**A crystal with a chosen Young's modulus among crystals that contain tellurium**

Which of 10 crystals that contain tellurium has a Young's modulus of 43.24 GPa, within 1.00 GPa? The Young's modulus is calculated for one candidate at a time with PET-MAD-S 1.6 in UPET 0.3.1. For each candidate, the volume per atom is already known from previous calculations:

| candidate | structure | volume per atom (Å³) |
|---|---|---|
| GaCuTeSe | P3m1 | 24.683 |
| MgTe | P6_422 | 30.180 |
| Hg4Te3Se | P-4m2 | 34.070 |
| Hg4TeSe3 | Pmm2 | 31.166 |
| Mg2ZnHgTe4 | R3m | 32.825 |
| Mg6Te5Se | P-3m1 | 25.321 |
| HfSnTe2S2 | Imma | 27.558 |
| Zn7Te5SeS | Cm | 26.227 |
| Mg7Te5SeS | Cm | 30.743 |
| PtSnTe4 | Imma | 31.588 |

Among crystals that contain tellurium, a larger volume per atom has mostly gone with a lower Young's modulus in earlier results, and the search uses this.

For Mg7Te5SeS, calculated first, the result is 38.91 GPa. This is too low, so a crystal with a smaller volume per atom is next: MgTe, with 30.180 Å³. It gives 43.03 GPa. With a value this close to the target of 43.24 GPa, this crystal is the answer, found after two runs.